At which pressure does the lattice parameter c of Cu3SbS4 (I-42m) reach 10.5073 Å, within 0.0200 Å? We answer this with PBE calculations in VASP. Calculations can be done at 0, 4, 8 and 12 GPa only, which sets the resolution of the answer.

The search begins at 4 GPa, which gives 10.6565 Å. So far the result is too high. It is known that pressure usually shortens the lattice parameters. This points to 8 GPa as the next setting, which yields 10.5075 Å. This is within the tolerance, so the search stops here.